At which biaxial strain in the (010) plane does Pt2SiGe (Pmn2_1) reach a density of 13.181 g/cm³, within 0.020 g/cm³? We answer that by running PBEsol calculations in the unnamed plane-wave code. Keep in mind that the choices are -1, 0, +1 and +2 %. We can't do a run at any other setting.

Our first run is at +1 %, and it comes out at 13.006 g/cm³.
The value so far is too low, and we know that stretching a crystal usually lowers its density. That points us to −1 %, which gives 13.223 g/cm³.
The target lies between the results at −1 % and +1 %, so we try 0 %, which sits between them. It gives 13.121 g/cm³.
Neither −1 % nor 0 % gets within the tolerance of the target, even though 13.181 g/cm³ falls between their results and there is no setting in between. Of the two, −1 % comes closest, at 13.223 g/cm³. Drawing a line between them, we'd expect to reach the target near −0.6 %.

Putting all of those runs in one place, in order, gives the following table.

\begin{tabular}{lr}
\hline
strain (\%) & density (g/cm³) \\
\hline
1 & 13.006 \\
-1 & 13.223 \\
0 & 13.121 \\
\hline
\end{tabular}